# Tuning the band gap of LaYO3 (P3m1) through the biaxial strain in the (0001) plane

The question addressed by these HSE06@PBE calculations in GPAW is at which biaxial strain in the (0001) plane the band gap of LaYO3 (P3m1) equals 5.94 eV, within a tolerance of 0.01 eV. The crystal structures used here had been relaxed beforehand with PBE. Only the settings -1.2, 0, +1.2 and +2.4 % were available for the runs.

The search begins at 0 %, with a result of 5.85 eV. The value is below the target. Since one run alone does not indicate the direction, a second calculation follows at +2.4 %, yielding 5.66 eV.

A straight line through the last two runs reaches the target at about -1.1 %. The nearest available setting is -1.2 %, which gives 5.94 eV. This is within the tolerance of the target, so the search ends here.